### Search among crystals that contain strontium for a target volume per atom

This entry searches 11 crystals that contain strontium for a volume per atom of 12.482 Å³ within 0.700 Å³. Each candidate is calculated in turn with PET-MAD-S 1.6 in UPET 0.3.1. Candidates listed with their known mean atomic mass:

| candidate | structure | mean atomic mass (u) |
|---|---|---|
| SrCaHf2O6 | P4/mmm | 58.1 |
| Sr2Si | antifluorite | 67.8 |
| SrTiO3 | Imma | 36.7 |
| Sr2Ti2Se3O3 | Cmmm | 55.6 |
| BaSrLi2Br6 | P4/mmm | 71.8 |
| Sr2AuP | Cmcm | 100.8 |
| Sr2MgWO6 | P4/mbm | 47.9 |
| SrSnO2 | R3m | 59.6 |
| SrCdF4 | P4/nmm | 46.0 |
| SrLaGaO4 | I4mm | 51.5 |
| Sr2TiO4 | I4/mmm | 41.0 |

Within crystals that contain strontium, earlier data link a higher mean atomic mass with a larger volume per atom in most cases. This guides the choice, and the rule is not applied beyond crystals that contain strontium.

The search begins with BaSrLi2Br6, whose volume per atom comes out at 27.021 Å³.

Too high: the search moves to a lower mean atomic mass, choosing SrCdF4 (46.0 u). The result is 14.487 Å³.

Linear estimate: a mean atomic mass of about 41.9 u. The nearest remaining candidate, Sr2TiO4 (41.0 u), gives 13.629 Å³.

The next candidate, SrTiO3, has a lower mean atomic mass of 36.7 u and gives 11.907 Å³.

The result for SrTiO3, 11.907 Å³, meets the target.